### Strain along [010] under uniaxial stress as a control on the density of Lu2ScAlO6 (C2/m)

This search targets a density of 7.75 g/cm³, within 0.01 g/cm³, for Lu2ScAlO6 (C2/m). The variable is the strain along [010] under uniaxial stress, and r2SCAN calculations in the unnamed plane-wave code supply each value. Runs are available at -3, -1.5, 0, +1.5 and +3 % and at no other settings.

Starting at 0 %, we find 7.77 g/cm³.
The value so far is too high. Since stretching a crystal usually lowers its density, the search moves to +3 %, which gives 7.65 g/cm³.
The target lies between the results at 0 % and +3 %, so the next run is at +1.5 %, between them. It gives 7.71 g/cm³.
No available setting meets the target. The target of 7.75 g/cm³ lies between the results for 0 % and +1.5 %, which are neighbours, and 0 % comes closest with 7.77 g/cm³. Linear interpolation between them places the target near +0.5 %.